We search 14 crystals that contain lead for one with a Debye temperature of 111.1 K (to within 10.0 K), calculating candidates one by one with PBE in VASP. For each candidate, the mean nearest-neighbour distance is already known from earlier calculations:

| candidate | structure | mean nearest-neighbour distance (Å) |
|---|---|---|
| Ba4SnPbO8 | P2/m | 2.32 |
| AgPb3 | Cu3Au type | 3.43 |
| BaPbO3 | cubic perovskite | 2.36 |
| MoPbO3 | cubic perovskite | 2.18 |
| Pb3TeSeS | P3m1 | 3.09 |
| Ba3PbSe4 | Pm-3m | 3.28 |
| Cs2HgPbF6 | P4/mmm | 2.54 |
| KPbCl3 | cubic perovskite | 3.08 |
| Cs2PbF6 | Fm-3m | 2.39 |
| CdPbSe2 | R-3m | 2.94 |
| BaPb3Se4 | Pm-3m | 3.17 |
| PbTiO3 | P4mm | 1.99 |
| BaCaTi4Pb2O12 | Amm2 | 1.99 |
| BaNb2PbO6 | Fm-3m | 2.22 |

Among crystals that contain lead, a larger mean nearest-neighbour distance has mostly gone with a lower Debye temperature in earlier results. We use this to pick candidates. We start with BaPbO3, which gives 357.2 K. The value is above the target. The next candidate should have a larger mean nearest-neighbour distance. AgPb3 has 3.43 Å, and it gives 106.0 K. This crystal is the one we were looking for, and the search ends here after two runs.